Crystals of space group P3m1 that contain boron: screening for a given Young's modulus

Goal: find which of 11 crystals of space group P3m1 that contain boron comes to a Young's modulus of 89.7 GPa, within 7.0 GPa. I ran PET-OMat-S in UPET 0.3.1, one candidate after another.

The formation energy of each candidate is already known from earlier calculations, and I list it in the table below.

| candidate | formation energy (eV/atom) |
|---|---|
| Al3GaB2N6 | -0.9266 |
| NbGe2B | 0.3132 |
| Ga2InBSb4 | 0.1652 |
| AlGaBP3 | -0.2518 |
| InB2AsP2 | 0.1087 |
| ZrHf2B2C | -0.5966 |
| Al4GaB7N12 | -0.9092 |
| AlGaBN3 | -0.7517 |
| HfWB | -0.2461 |
| InB2N3 | -0.0974 |
| AlGaBAs3 | -0.0844 |

The choice follows a trend seen earlier among crystals of space group P3m1 that contain boron, where a higher formation energy mostly goes with a lower Young's modulus.

1. The first candidate is AlGaBN3, and its Young's modulus comes out as 226.9 GPa.
2. Since the result is above the target, I picked InB2N3, with a higher formation energy of -0.0974 eV/atom. Its result is 254.0 GPa.
3. For InB2N3 the value went the wrong way despite its formation energy. The rule of thumb does not hold every time, and I carried on. Since the result is above the target, I picked NbGe2B, with a higher formation energy of 0.3132 eV/atom. Its result is 85.6 GPa.

That matches the target of 89.7 GPa within the tolerance, so this crystal is the one, found after three runs.